Tuning the film height of WTe2 (single layer) by biaxial strain in its plane

For WTe2 (single layer), which biaxial strain in its plane gives a film height of 3.65 Å within 0.01 Å? Calculations with PBE in VASP 6.6.1 decide. Only the settings -1.5, -0.75, 0, +0.75 and +1.5 % are available for calculation.

At 0 %, the first run gives 3.63 Å. Since the value is too low and one run cannot show the direction, the next run is at +0.75 %. It gives 3.61 Å. The linear estimate is about -0.75 %, and the nearest setting available is -0.75 %. It gives 3.65 Å. That meets the target of 3.65 Å within the tolerance, so no further run is needed.